We search for the strain along [111] under uniaxial stress that brings the Fermi velocity of TiN (rock salt) to 7.270 ×10⁵ m/s, within 0.005 ×10⁵ m/s, using PBEsol calculations in Quantum ESPRESSO. Calculations are available only at -0.8, 0, +0.8 and +1.6 %.

The run at +1.6 % comes first and gives 7.217 ×10⁵ m/s. With the value of the first run too low at the extreme setting, the search can proceed in one direction only. It continues with +0.8 %, giving 7.267 ×10⁵ m/s. With the target of 7.270 ×10⁵ m/s met within tolerance, no further run is needed. The search took two runs.